**Matching a target work function within films that contain silicon**

Goal: among 11 films that contain silicon, find one whose work function is 4.317 eV, allowing 0.040 eV either way. We run PBEsol in VASP for one candidate at a time. The table below lists the mean nearest-neighbour distance for each candidate, as found in earlier calculations.

```
candidate         crystal structure                     film  mean nearest-neighbour distance (Å)
Hf3Pd3Si2Pb(001)                  –  11 Å, Pb at the surface                                 2.56
Ni2PtSi4(11-20)                R-3m                    9.2 Å                                 2.28
Co2Ni3Si5(010)                    –   8 Å, Co at the surface                                 2.29
PtSi(010)                      Pnma                   10.8 Å                                 2.38
ZrTiSi4(110)                   F222                    8.5 Å                                 2.54
Ru2SiGe(100)                   P2_1                    9.5 Å                                 2.43
MnSiSb2(11-20)                 P3m1                    4.0 Å                                 2.55
ZrTaIr2Si2(100)              Pmn2_1                    3.9 Å                                 2.48
MoSiO4(100)                    Cmmm                    9.5 Å                                 1.82
Pd4SiGe(100)                   C2/m                    6.6 Å                                 2.41
ZrCo2Si2(100)                I4/mmm                    5.6 Å                                 2.32
```

For films that contain silicon, earlier results suggest that the mean nearest-neighbour distance and the work function tend to move in opposite directions: a larger mean nearest-neighbour distance mostly means a smaller work function. That guides which candidate to try.

The first candidate is MoSiO4(100), and its work function comes out as 5.948 eV. That is too high. The next candidate, Ru2SiGe(100), has a larger mean nearest-neighbour distance (2.43 Å) and gives 4.672 eV. Too high, so the next candidate should have a larger mean nearest-neighbour distance. We take Hf3Pd3Si2Pb(001) (2.56 Å) and get 4.036 eV. Drawing a straight line through the last two points, the target should be near a mean nearest-neighbour distance of 2.50 Å. We take ZrTaIr2Si2(100) (2.48 Å), the nearest one left, and get 4.177 eV. We stopped here without a match. Going by the results so far and the rule we searched with, the crystal we want should have a mean nearest-neighbour distance between 2.43 Å and 2.48 Å, but none of the untried candidates falls in that range. The closest we got was ZrTaIr2Si2(100), at 4.177 eV.